**Screening of crystals of space group P6_3mc that contain nitrogen for a target formation energy**

Calculations with PET-OMat-S in UPET are made, candidate by candidate, to find which of 13 crystals of space group P6_3mc that contain nitrogen reaches a formation energy of −0.26 eV/atom within 0.06 eV/atom.

Earlier calculations give the mean nearest-neighbour distance of every candidate, as listed in the following table.

| candidate | mean nearest-neighbour distance (Å) |
|---|---|
| WN | 2.20 |
| ScGa2N3 | 1.99 |
| AgSnN | 2.37 |
| In2BN3 | 1.87 |
| AgPbN | 2.42 |
| Sc2BN3 | 1.83 |
| Al2GaN3 | 1.92 |
| AlGa2N3 | 1.93 |
| TaNbCN | 2.20 |
| MoN | 2.16 |
| Sc5C3N | 2.15 |
| AgGeN | 2.25 |
| AlGaInN3 | 1.96 |

A trend is known from earlier results for crystals of space group P6_3mc that contain nitrogen: a larger mean nearest-neighbour distance mostly goes with a higher formation energy. It is applied here to guide the choice.

1. Calculation of the first candidate, Sc2BN3, yields −1.00 eV/atom.
2. As the last value lies below the target, ScGa2N3, with a larger mean nearest-neighbour distance of 1.99 Å, follows. It yields −0.86 eV/atom.
3. With the result too low, WN is calculated next, as its mean nearest-neighbour distance of 2.20 Å is larger. The value obtained is −0.28 eV/atom.

This result is close enough to −0.26 eV/atom, and the crystal is taken as the one sought. In total, three runs were made.